Searching crystals with the zinc-blende structure for a target maximum zone-centre phonon frequency without LO shift

Which of 11 crystals with the zinc-blende structure has a maximum zone-centre phonon frequency without LO shift of 629.9 cm⁻¹, within 20.0 cm⁻¹? The maximum zone-centre phonon frequency without LO shift is calculated with MACE-MPA-0 in MACE, one candidate at a time.

The table lists the bulk modulus for each candidate, taken from earlier calculations.

```
candidate  bulk modulus (GPa)
ZnO                    129.42
AlN                    206.48
BN                     350.59
GaP                     80.21
GaAs                    64.63
InSb                    40.18
GaN                    153.01
GaSb                    49.09
SiGe                    75.20
ScN                    141.79
SiC                    217.34
```

Earlier results for crystals with the zinc-blende structure show that those with a higher bulk modulus mostly have a higher maximum zone-centre phonon frequency without LO shift, and this guides the choice. The first calculation, for SiGe, gives 315.7 cm⁻¹. Since the value is too low, AlN follows, with its higher bulk modulus of 206.48 GPa. The result is 616.6 cm⁻¹. It is therefore the crystal that was sought, and no further candidates need checking.